## Finding the biaxial strain in the (001) plane that sets the mean nearest-neighbour distance of Si5GeN8 (Pm)

At what biaxial strain in the (001) plane does the mean nearest-neighbour distance of Si5GeN8 (Pm) reach 1.7411 Å, to within 0.0004 Å? We answer this with calculations using MACE-MPA-0+D3(BJ) in MACE. We are restricted to the settings 0, +0.75, +1.5 and +2.25 %, since runs are possible at these and at no others.

We begin at +2.25 % and obtain 1.7470 Å. As the current value is too high and stretching a crystal usually moves its atoms apart, the search moves to +0.75 %. This gives 1.7413 Å. This is within the tolerance, so the search stops here.